## Finding the pressure that gives CoRuSi4 (P4/mmm) the wanted lattice parameter a

Our goal here: a lattice parameter a of 3.62 Å for CoRuSi4 (P4/mmm), within 0.01 Å, by choosing the right pressure. All runs are done with PET-OMat-S in UPET. The available settings are 0, 4, 8, 12 and 16 GPa. Nothing in between can be computed.

We start at 0 GPa and get 3.79 Å.

It helps to remember that pressure usually shortens the lattice parameters. Our value is too high, so 8 GPa is the next setting on the right side, and it gives 3.70 Å.

A linear estimate from the last two runs points to about 15.1 GPa. We take 16 GPa, the closest available setting, and get 3.62 Å.

The result lies within the tolerance, which completes the search.